A target minimum direct gap among crystals that contain tellurium

Which of 10 crystals that contain tellurium has a minimum direct gap of 0.954 eV, within 0.050 eV? The minimum direct gap is calculated for one candidate at a time with HSE06@PBE in GPAW. All structures had first been relaxed with PBEsol. The properties were then calculated with another method. The following table shows each candidate with its known mean atomic mass.

| candidate | structure | mean atomic mass (u) |
|---|---|---|
| MgTe2 | Pa-3 | 93.2 |
| Al7Te10 | R32 | 86.2 |
| Zn3Cd4Te6Se | Cm | 106.5 |
| Cs2Te3 | Cmc2_1 | 129.7 |
| Cd4TeSeS2 | P-4m2 | 90.0 |
| SnPbTeSe | R3m | 133.1 |
| Zn4Te2SeS | Amm2 | 78.5 |
| Zn4TeSeS2 | Pmm2 | 66.5 |
| RbTe | Pbam | 106.5 |
| ZnCdTeSe | P3m1 | 96.1 |

To decide which candidate to try, we use what is known about crystals that contain tellurium. Earlier results show that those with a higher mean atomic mass mostly have a smaller minimum direct gap.

1. The first calculation is for Zn3Cd4Te6Se and gives 1.560 eV.
2. Too high. Following the rule of thumb, we pick Cs2Te3, with a higher mean atomic mass of 129.7 u. The result is 0.972 eV.

This matches the target of 0.954 eV within the tolerance, so this crystal is the one we are looking for.